### Searching crystals that contain aluminium for a chosen formation energy

We search among 11 crystals that contain aluminium for one with a formation energy of -0.366 eV/atom. A difference of 0.080 eV/atom is allowed. Each candidate is calculated in turn with PBE in CP2K.

Below is the mean nearest-neighbour distance of each candidate, as found in earlier calculations.

```
candidate    structure  mean nearest-neighbour distance (Å)
Al6Sb3AsP2          Cm                               2.4822
AlGa3Bi2As2         Cm                               2.5716
AlIn3P2N2         P3m1                               2.2706
Al2GaN3           P3m1                               1.9130
AlIn3Sb3P         Pmm2                               2.7220
Al4GaIn2Sb7       Imm2                               2.7216
Al3Ni3Ru2         Pmm2                               2.5006
NbAlPb2O6         Amm2                               2.0694
Zr2AlC        P6_3/mmc                               2.4854
AlIn3Sb2P2         R3m                               2.6514
LuScAl2O6        P-3m1                               1.9348
```

The mean nearest-neighbour distance helps us here. In earlier results for crystals that contain aluminium, crystals with a larger mean nearest-neighbour distance mostly also had a higher formation energy.

1. The first candidate is AlIn3Sb3P. Its formation energy comes out as -0.147 eV/atom.
2. The result is too high. A crystal with a smaller mean nearest-neighbour distance should help. We choose AlIn3Sb2P2, at 2.6514 Å, and get -0.141 eV/atom.
3. Against the rule of thumb, AlIn3Sb2P2 takes us away from the target. The mean nearest-neighbour distance is not the only factor. The search continues. Since the value exceeds the target, we turn to a crystal with a smaller mean nearest-neighbour distance, AlGa3Bi2As2 (2.5716 Å). Its result is -0.133 eV/atom.
4. The result for AlGa3Bi2As2 moved away from the target, against the rule of thumb. So the mean nearest-neighbour distance is not all that counts. We continue the search. Being too high, this points towards a smaller mean nearest-neighbour distance. The candidate Zr2AlC, with a mean nearest-neighbour distance of 2.4854 Å, gives -0.722 eV/atom.
5. The straight line through the last two results reaches the target at a mean nearest-neighbour distance of about 2.5375 Å, and Al3Ni3Ru2 (2.5006 Å) is closest among those left. It gives -0.381 eV/atom.

This crystal meets the target of -0.366 eV/atom. The search ends after five runs.